At which share of Nb replaced by V does Nb3Pt (Pm-3n) have a volume per atom of 14.7 Å³? A deviation of up to 0.2 Å³ is accepted. The search uses SevenNet-0 calculations run in SevenNet. Calculations can be performed at 0, 16.7, 66.7, 83.3 and 100 % and at no other setting.

At 100 %, the first run gives 14.0 Å³. Run 1 used the outermost setting. The value was below the target. Settings past this end do not exist. The search therefore continues inward with 66.7 %. This run gives 15.2 Å³. A linear estimate from the last two runs gives about 81 %. The closest setting available is 83.3 %. The run there gives 14.7 Å³. This matches the target of 14.7 Å³ closely enough. The search ends.